Biaxial strain in the (0001) plane needed for a chosen mean nearest-neighbour distance in MoS2 (P6_3/mmc)

At what biaxial strain in the (0001) plane does the mean nearest-neighbour distance of MoS2 (P6_3/mmc) reach 2.4295 Å, within 0.0020 Å? Calculations with MACE-MPA-0+D3(BJ) in MACE 0.3.16 were used to find out. Calculations are available only at the following settings: -3, -1.5, 0, +1.5 and +3 %.

The first run, at 0 %, gives 2.4087 Å.

The value so far is too low. Since stretching a crystal usually moves its atoms apart, the next setting to try is +3 %, which gives 2.4289 Å.

With 2.4289 Å at +3 %, the target of 2.4295 Å is met. In total the search used two runs.